This section looks for a minimum direct gap of 2.0 eV, within 0.1 eV, among 11 crystals that contain gallium. We compute the minimum direct gap of each candidate separately, with WC in Quantum ESPRESSO. The mean atomic mass of each candidate is already known. The table lists it.

| candidate | structure | mean atomic mass (u) |
|---|---|---|
| MgGa4CdO8 | F-43m | 38.83 |
| GaAl3N4 | P-43m | 25.84 |
| Ga3AsP2 | I-4m2 | 57.67 |
| GaAlP2 | P-4m2 | 39.66 |
| GaAs | zinc blende | 72.32 |
| GaAlN2 | P4/mmm | 31.18 |
| GaInAsP | Pmm2 | 72.61 |
| Ga2MoO6 | P4_2/mnm | 36.82 |
| GaAlAs2 | P-4m2 | 61.64 |
| GaAlP2 | P3m1 | 39.66 |
| Ga3InN4 | P-43m | 47.50 |

For crystals that contain gallium, a higher mean atomic mass mostly goes with a smaller minimum direct gap. The search uses this trend to pick candidates. The first candidate is GaAlAs2. Its minimum direct gap comes out at 0.9 eV. Since the result is too low, GaAlP2 (P-4m2) comes next. Its mean atomic mass of 39.66 u is lower. The calculation gives 1.5 eV. This is too low. So a crystal with a lower mean atomic mass is next: GaAlN2, with a mean atomic mass of 31.18 u. It gives 2.1 eV. This is the crystal that was looked for. The search took three runs.